### Target mean nearest-neighbour distance for CuAgS (Cmcm): search over thickness of a film with (010) faces

Using GPAW 26.7.0 with PBE, we vary the thickness of a film with (010) faces for CuAgS (Cmcm) until its mean nearest-neighbour distance comes to 2.2868 Å, within 0.0030 Å. The available runs cover 3.4, 6.8, 10.3 and 13.7 Å and no other settings.

A first run at 6.8 Å yields 2.2678 Å. The first value is too low, and one point gives no direction. The run at 13.7 Å returns 2.2990 Å. With the target bracketed by 6.8 Å and 13.7 Å, we choose 10.3 Å in between and obtain 2.2877 Å. With this, the target is met and the search is complete.